## Ga3In3Se4S2 (Cm): biaxial strain in the (001) plane needed for a given volume per atom

At which biaxial strain in the (001) plane does Ga3In3Se4S2 (Cm) have a volume per atom of 25.617 Å³? Tolerance 0.060 Å³. Runs use PBE+D3(BJ) in VASP. We can compute at -2.25, -1.5, -0.75 and 0 % and at no other settings.

At −2.25 % the value is 24.852 Å³. The result is too low. From physics, stretching a crystal usually gives it more volume. So the search goes to −0.75 %. It gives 25.449 Å³. A line through the last two points hits the target near −0.33 %. Closest option is 0 %. Got 25.748 Å³. −0.75 % and 0 % are neighbours, and the target of 25.617 Å³ falls between their results. Neither is close enough. The search ends without a match. Best is 0 %, at 25.748 Å³. Linear interpolation gives about −0.33 % for the target.